At which biaxial strain in the (100) plane does the maximum zone-centre phonon frequency without LO shift of SiGeSn (Cm) reach 380.65 cm⁻¹, within 0.60 cm⁻¹? Calculations with PBE in the unnamed plane-wave code are used to answer this question. Calculations are available only at the following settings: -0.8, 0, +0.8 and +1.6 %.

An initial run is made at 0 %, and it gives 376.80 cm⁻¹. The value falls short of the target. Since one point alone gives no direction, a further run follows at −0.8 %, yielding 380.69 cm⁻¹.

This meets the target within the tolerance, and two runs were needed in all. For exactly 380.65 cm⁻¹, interpolation between the runs gives a setting of about −0.792 %.